### Selecting among crystals of two elements by band gap

This memo describes a search among 8 crystals of two elements for a crystal whose band gap is 2.2 eV, within 0.4 eV. Each candidate is calculated in turn with LMBJ in VASP. The calculations were performed on crystal structures previously relaxed with HSE06+D3.

The following table gives the mean atomic mass of every candidate. These values are known beforehand.

```
candidate	structure	mean atomic mass (u)
CO2	P4_2/mnm	14.67
InSe	R3m	96.90
CO2	Pbcn	14.67
CF4	C2/c	17.60
CO2	Cmce	14.67
CO2	Pa-3	14.67
SnS2	CdI2 type	60.94
PtS2	CdI2 type	86.40
```

In earlier results for crystals of two elements, the mean atomic mass and the band gap mostly move in opposite directions, so that a higher mean atomic mass tends to mean a smaller band gap. The candidates are picked with this in mind.

We start with CO2 (Cmce), which gives 10.2 eV. This is too high, so the next candidate has a higher mean atomic mass: PtS2, whose mean atomic mass is 86.40 u. It gives 1.2 eV. This is too low, so the next candidate has a lower mean atomic mass: SnS2, whose mean atomic mass is 60.94 u. It gives 2.4 eV. The result lies within the tolerance, which makes this the crystal the search set out to find.